The question for AlGaCu2O4 (P-3m1) is at which strain along [0001] under uniaxial stress its minimum direct gap reaches 2.03 eV, within 0.01 eV. I am answering it with PBE calculations in Quantum ESPRESSO. Before these calculations, the structures had been relaxed with PBEsol. I can only run calculations at the following settings: -1, 0, +1 and +2 %.

At 0 % I get 2.20 eV. The value is too high so far. With only one point the direction is unknown, so next I calculated at +2 % and got 2.03 eV. This is within the tolerance, so I stopped the search after two runs.